Finding the share of Ni replaced by Pt that gives MnNi (CsCl type) the lattice parameter a we want

At what share of Ni replaced by Pt does the lattice parameter a of MnNi (CsCl type) reach 2.8695 Å, to within 0.0030 Å? In this example we answer that question with PBEsol calculations in VASP 6.6.1. Each calculation has to use one of the settings listed here: 0, 6.25, 12.5 and 25 %.

The first run, at 12.5 %, gives 2.9009 Å. Since the result is too high and one point tells us nothing about the direction, we add a run at 0 %. This gives 2.8701 Å. That falls within the tolerance, and the search is complete.